### Finding the biaxial strain in the (11-20) plane that gives SiO2 (P6_222) a chosen mean nearest-neighbour distance

Using PET-OMAD-S in UPET, we look for the biaxial strain in the (11-20) plane that brings the mean nearest-neighbour distance of SiO2 (P6_222) to 1.606 Å, within 0.001 Å. Runs are available at -3, -1.5, 0 and +1.5 % and at no other setting, so the answer must be one of these.

At 0 %, our first run yields 1.617 Å. The last value is too high, and stretching a crystal usually moves its atoms apart. So we step to -1.5 %, where the calculation returns 1.611 Å. A straight line through the last two runs reaches the target at about -2.7 %. The nearest available setting is -3 %, which gives 1.606 Å. This is within the tolerance, so the search stops here.